Selecting from crystals that contain germanium by volume per atom

The task is to find, among 10 crystals that contain germanium, one whose volume per atom equals 12.45 Å³ within 0.70 Å³. Calculations with PET-OMAD-S in UPET are done one candidate at a time. Below, the candidates appear with their known mean atomic mass.

```
candidate     structure  mean atomic mass (u)
GeSnPb4            P3m1                   170
Mg4SiGe2SnN8         P1                    31
Ge4SnPb           I-4m2                   103
WSi2GeO8             Pm                    37
V6GeSn            P-6m2                    62
ZrSi5Ge5C            Cm                    51
CaGaGeH            P3m1                    46
CaBe2Ge2         P4/nmm                    41
CdCu2GeTe4        I-42m                   103
GeSnTe2              Pm                   112
```

We draw on earlier results for crystals that contain germanium. In these, a higher mean atomic mass usually comes with a larger volume per atom. The search is guided accordingly.

The first candidate is ZrSi5Ge5C. Its volume per atom comes out as 20.07 Å³. The result lies above the target. We therefore turn to a crystal with a lower mean atomic mass: Mg4SiGe2SnN8, at 31 u. Its value is 12.01 Å³. With this result the target is met. The search ends here.